## Tuning the minimum direct gap of TiO2 (I4_1/amd) by biaxial strain in the (001) plane

We looked for the biaxial strain in the (001) plane at which the minimum direct gap of TiO2 (I4_1/amd) comes to 2.449 eV, allowing a tolerance of 0.010 eV. Each run used LDA in FLEUR. Structures were relaxed with PBEsol first, and the properties were then calculated on those fixed structures with a different method. Bear in mind that we can only look at -3, -2, -1 and 0 %, since those are the settings for which runs can be done here.

Starting from 0 %, the first result is 2.376 eV.

The first run sat at one end of the available settings and its value came out too low. That leaves only the settings on one side, so the next run uses -1 %, which gives 2.447 eV.

That is close enough to the target of 2.449 eV, and the search ends.